Finding the pressure that gives Ga3Sb2P (P3m1) a set lattice parameter c

Using GPAW 26.7.0 with r2SCAN+D3(BJ), we change the pressure for Ga3Sb2P (P3m1) until its lattice parameter c lies within 0.020 Å of 20.173 Å. The available settings are 0, 1.5, 3 and 4.5 GPa, and no others.

The run at 0 GPa comes first and returns 20.536 Å. The current result is too high. Because pressure usually shortens the lattice parameters, the step goes to 1.5 GPa. It gives 20.398 Å. The linear estimate from the last two runs is about 3.9 GPa, so the next run is at 4.5 GPa, the closest available setting: 20.161 Å. That meets the target 20.173 Å within the tolerance. Search complete after three runs.